Question: at which share of Ga replaced by Sc does the Grüneisen parameter of GaCuO2 (R-3m) reach 0.87, within 0.04? The answer is obtained from PBEsol calculations in VASP. Calculations are available only at 0, 33.3, 66.7 and 100 %.

The first run, at 0 %, gives 1.07. The value from the first run, taken at the outermost setting, was too high. This left one side of the range open, and 33.3 % was tried next, with the result 0.86. This meets the target within the tolerance. No further runs were made.